PBE calculations in CP2K are used to find the pressure at which the lattice parameter b of Ti2SiGe (Pmmm) equals 3.741 Å to within 0.003 Å. Runs are available at 0, 5, 10 and 15 GPa and at no other settings.

At 0 GPa, the starting point, the calculation yields 3.775 Å. The value obtained so far is too high. Since pressure usually shortens the lattice parameters, the next run uses 5 GPa, which gives 3.760 Å. A straight line through the last two runs reaches the target at about 11.3 GPa. The nearest available setting is 10 GPa, which gives 3.740 Å. That is within the tolerance, and the search stops here, after three runs in total.